The target is a Young's modulus of 327 GPa, with a tolerance of 10 GPa, and the candidates are 11 crystals of three elements. Their Young's modulus is calculated one by one with GFN1-xTB in tblite. The following table collects the mean nearest-neighbour distance of every candidate, taken from earlier calculations.

```
candidate         mean nearest-neighbour distance (Å)
Al4SbP3 (Amm2)                                  2.394
Si6SnPb (P-42m)                                 2.482
Al4As3P (Pm)                                    2.390
Al2AsP (C2)                                     2.388
In3As2P (Pmm2)                                  2.601
Si5SnN8 (F-43m)                                 1.879
MgGa2O4 (spinel)                                2.008
B2AsP (P-4m2)                                   2.004
In6AsP5 (C222)                                  2.588
Si3SnC4 (P3m1)                                  1.934
Si10GeSn5 (P2)                                  2.461
```

The choice was guided by a trend seen in earlier results for crystals of three elements, namely that a larger mean nearest-neighbour distance mostly comes with a lower Young's modulus. For MgGa2O4, the first candidate, the Young's modulus is 102 GPa. This is too low, so a crystal with a smaller mean nearest-neighbour distance is tried next: Si5SnN8, whose mean nearest-neighbour distance is 1.879 Å. It gives 325 GPa. Since this lies within the tolerance, the crystal in question is the one sought, and the search stops after two runs.